Finding the biaxial strain in the plane normal to [001] that gives C (diamond) the wanted shortest interatomic distance

Goal: find the biaxial strain in the plane normal to [001] at which C (diamond) has a shortest interatomic distance of 1.554 Å, give or take 0.003 Å. Method: PBE in the unnamed plane-wave code. Calculations were possible at -2.5, -1.5, 0, +1 and +3 %, and at no other settings.

At 0 % the result is 1.547 Å. The value so far is too low. Since stretching a crystal usually moves its atoms apart, the next run goes to +3 %, which gives 1.574 Å.

The last two runs, joined by a straight line, hit the target at roughly +0.8 %. +1 % is the nearest setting I can use, and it gives 1.556 Å. This one is inside the tolerance, and the search ends with three runs.

Below is the full list of runs, in the order I made them.

| strain (%) | shortest distance (Å) |
|---|---|
| 0 | 1.547 |
| 3 | 1.574 |
| 1 | 1.556 |